Share of As replaced by P as a means of setting the lattice parameter a of CaAgAs (P-62m)

The question addressed here is what share of As replaced by P gives CaAgAs (P-62m) a lattice parameter a of 7.1538 Å, allowing a deviation of 0.0080 Å. It is answered by calculations with PET-MAD-S 1.6 in UPET. Runs can be carried out at 0, 33.3, 66.7 and 100 % and at no other settings.

The first run, at 100 %, gives 7.0280 Å.
The value from the first run, taken at an end of the range, was too low. Since the search cannot go further in that direction, it proceeds to 33.3 %, where the value is 7.1358 Å.
The last step went in the right direction but not far enough, so the next run is at 0 %, which gives 7.1753 Å.
The search ends without a setting that satisfies the tolerance. The target, 7.1538 Å, falls between the results for the adjacent settings 0 % and 33.3 %. Of these, 33.3 % comes closest, giving 7.1358 Å. Interpolating linearly, the target would be reached at approximately 18 %.